Here the candidates are 11 crystals that contain magnesium, and the target is a shear modulus of 25.5 GPa within 2.0 GPa. We compute it with MACE-MPA-0 in MACE for one crystal at a time.

From earlier calculations we have the following values of mean nearest-neighbour distance for the candidates.

\begin{tabular}{lr}
\hline
candidate & mean nearest-neighbour distance (Å) \\
\hline
Ca2MgNi3H9 (P-3m1) & 1.87 \\
MgS (zinc blende) & 2.47 \\
Mg4TiSiO8 (F-43m) & 1.85 \\
MgScPtSi (P6\_3mc) & 2.66 \\
MgZr4O8 (R-3m) & 2.16 \\
LaMgNO (P4/mmm) & 2.34 \\
Mg2SiSnP4 (I-4) & 2.37 \\
Mg2TeSe (R3m) & 2.66 \\
MgGaCu2 (I-4m2) & 2.70 \\
Mg4Te2SeS (R3m) & 2.62 \\
Mg2Al2GaInO8 (Pm) & 1.94 \\
\hline
\end{tabular}

Earlier results for crystals that contain magnesium show that those with a larger mean nearest-neighbour distance mostly have a lower shear modulus. We use this to decide which candidate to try next.

The first candidate is Mg4TiSiO8, and its shear modulus comes out as 90.3 GPa. The value exceeds the target, so MgGaCu2, with a larger mean nearest-neighbour distance of 2.70 Å, comes next and gives 24.4 GPa. This crystal matches the target of 25.5 GPa, and the search ends after two runs.